For AlB3PN3 (Imm2), we ask which pressure gives a volume per atom of 10.45 Å³, with a tolerance of 0.05 Å³, and answer it with rev-vdW-DF2 runs in VASP 6.6.1. Runs can be performed at 0, 1.5, 3, 4.5 and 6 GPa, but not at any intermediate setting.

Starting at 0 GPa, we obtain 11.37 Å³. Given that pressure lowers the volume per atom, we step from a result that is too high to 1.5 GPa. There we find 11.00 Å³. The last step went the right way but not far enough, so we go on to 4.5 GPa, which gives 10.47 Å³. This is within the tolerance, so the search ends here after three runs.